The aim of this numerical experiment is to find the pressure at which the mean nearest-neighbour distance of Sr2Cl2O (Cmmm) reaches 2.679 Å, within 0.004 Å, using r2SCAN calculations in VASP. The setup permits computations at 0, 1.5, 3 and 6 GPa, and no further settings are included in the series.

Starting at 0 GPa, we obtain 2.706 Å. As the current result is too high and pressure usually brings the atoms closer together, the search continues on the side this indicates, with 3 GPa. That run gives 2.659 Å.

A linear estimate based on the two latest runs puts the target near 1.7 GPa. Running at 1.5 GPa, the nearest available setting, we obtain 2.681 Å. This lies within the tolerance around the target of 2.679 Å, so the search ends here after three runs.

All calculations made in the course of this search appear in the table below, in the order in which they were run.

| pressure (GPa) | mean nearest-neighbour distance (Å) |
|---|---|
| 0 | 2.706 |
| 3 | 2.659 |
| 1.5 | 2.681 |